Among 12 crystals that contain sulfur, one with a transverse speed of sound of 2.30 km/s, to within 0.05 km/s, is sought. Each candidate is calculated in turn with PET-OMat-S in UPET.

The candidates and their known mean atomic masses are:

| candidate | structure | mean atomic mass (u) |
|---|---|---|
| MgAg2HgAs2S6 | P1 | 65.2 |
| SiSn3S8 | C2 | 53.4 |
| In2HgS4 | I-4 | 79.8 |
| MgCd4SeS4 | R3m | 68.1 |
| Zn2BeSeS2 | P3m1 | 47.1 |
| Y3Au3Se5S | R3 | 107.0 |
| GaCuTeS | Pm | 73.2 |
| ZnGa2CdCu2S6 | P1 | 53.1 |
| Be5Hg2TeS6 | R3m | 54.7 |
| Hg2SeS | R-3m | 128.1 |
| GaInS3 | R3c | 56.1 |
| ZnIn2S4 | spinel | 60.5 |

Earlier data on crystals that contain sulfur show that the transverse speed of sound is mostly lower where the mean atomic mass is higher. This holds for crystals that contain sulfur and directs the search.

For ZnIn2S4, the first candidate, the transverse speed of sound comes out as 2.55 km/s. Too high, so the search moves to a higher mean atomic mass. GaCuTeS, with 73.2 u, gives 1.26 km/s. A straight line through the last two points suggests a mean atomic mass of about 63.0 u, so MgAg2HgAs2S6, with 65.2 u, is next. It gives 1.73 km/s. The results so far and the rule guiding the search place the wanted crystal at a mean atomic mass between 60.5 u and 65.2 u. No untried candidate falls in this range. The closest result was that of ZnIn2S4, at 2.55 km/s.